### Selecting from crystals of space group P1 by band gap

We search 9 crystals of space group P1 for one with a band gap of 4.27 eV (to within 0.10 eV), calculating candidates one by one with WC in GPAW. We used structures previously relaxed at the r2SCAN level.

The candidates and their known mean atomic mass are as follows.

| candidate | mean atomic mass (u) |
|---|---|
| Mg4Si3GeN8 | 22.9 |
| Cu2HgGeS4 | 66.1 |
| AlGa5Sb2As4 | 76.6 |
| Zn4Si3GeN8 | 33.2 |
| CuInS2 | 60.6 |
| Sc2TaNbO8 | 41.0 |
| GaAlAs2 | 61.6 |
| Si3GeN4O2 | 24.5 |
| Pb2BiSb3S6O6 | 70.9 |

We are guided by a trend from earlier results for crystals of space group P1: a higher mean atomic mass mostly comes with a smaller band gap. We start with Sc2TaNbO8, which gives 3.07 eV. Since the value falls short, we try Si3GeN4O2, whose mean atomic mass is lower at 24.5 u. It gives 4.30 eV. This is the crystal we were after, which completes the search.